The question is which of 9 crystals that contain aluminium has a minimum direct gap of 2.468 eV, within 0.040 eV. We calculate the minimum direct gap with PBEsol in FLEUR, one candidate at a time. Before these calculations, the crystal structures had already been relaxed with PBE. The mean atomic mass of every candidate is known in advance, so here it is.

| candidate | mean atomic mass (u) |
|---|---|
| TaAlO4 (I-4m2) | 45 |
| YAl2BiO6 (R32) | 45 |
| AlInO3 (R3c) | 38 |
| Al3InO6 (R3) | 29 |
| AlGa2As2P (Imm2) | 58 |
| CdAl2O4 (spinel) | 33 |
| ScAl5N6 (R32) | 22 |
| ScAl2GaN4 (Pm) | 28 |
| BaHfAl2O6 (P4/mmm) | 47 |

We can lean on what is known for crystals that contain aluminium. There, those with a higher mean atomic mass have mostly shown a smaller minimum direct gap, and this guides the choice.

1. Let's begin with TaAlO4. Its minimum direct gap is 2.516 eV.
2. Since that's too high, we look for a higher mean atomic mass. For BaHfAl2O6 the mean atomic mass is 47 u, and the result is 2.490 eV.

That meets the target of 2.468 eV within the tolerance, so this crystal is the answer. The search took two runs.